Search of crystals that contain lithium for a wanted minimum direct gap

A crystal with a minimum direct gap of 1.23 eV, within 0.20 eV, was sought among 13 crystals that contain lithium. The minimum direct gap was calculated for one candidate after another with HSE06@PBE in GPAW 26.7.0. Structural relaxation had been carried out beforehand with LDA.

The following table lists the mean atomic mass of each candidate, as already known:

```
candidate   structure  mean atomic mass (u)
LiTaNbAgO6         R3                    48
Li2ZrMoO6         R-3                    30
LiGe3P3        Pmc2_1                    45
LiGaO2         Pna2_1                    27
KLiPb2Cl6      P4/mmm                    67
Li5AgCl6         C2/m                    30
LiAlTe2          R-3m                    72
Li2BiCl5         I4/m                    50
Li7TaO6            R3                    23
Li3AlGa2O6       C2/m                    24
LiAsO3            R-3                    26
Cs2LiLuCl6       R-3m                    66
Li2NbBiO6         R-3                    41
```

Earlier results for crystals that contain lithium show that those with a higher mean atomic mass mostly have a smaller minimum direct gap, and this was used to guide the choice of candidates.

1. A value of 4.26 eV was obtained for Li2ZrMoO6, the first candidate.
2. Too high a result was obtained, and the next candidate, Li2BiCl5, was picked for its higher mean atomic mass of 50 u. Its result is 3.05 eV.
3. To bring the result down, Cs2LiLuCl6 was taken next, as its mean atomic mass of 66 u is higher. It gave 6.81 eV.
4. The rule of thumb did not hold for Cs2LiLuCl6: its result lies further from the target. So more than the mean atomic mass counts, and further candidates were calculated. To bring the result down, LiAlTe2 was taken next, as its mean atomic mass of 72 u is higher. It gave 1.23 eV.

With this value the target of 1.23 eV is reached within the tolerance, and this crystal was taken as the answer after four runs.